Search over pressure for CdPbS2 (R3m). Target minimum direct gap: 1.424 eV within 0.010 eV. Each run is a PBE calculation in VASP. The available settings are 0, 2, 4 and 6 GPa. No others can be run.

Run 1, at 0 GPa: 1.518 eV. An extreme setting was used for the first run. The value it gave was too high. The search can only move one way from there. 2 GPa came next. It gave 1.466 eV. The last two points on a straight line give about 3.6 GPa for the target. The run goes to 4 GPa, the nearest option, and gives 1.399 eV. The target of 1.424 eV is not met by any setting. It lies between the results for 2 GPa and 4 GPa. Both miss the tolerance. 4 GPa gives the closest value, 1.399 eV. Interpolation suggests about 3.3 GPa.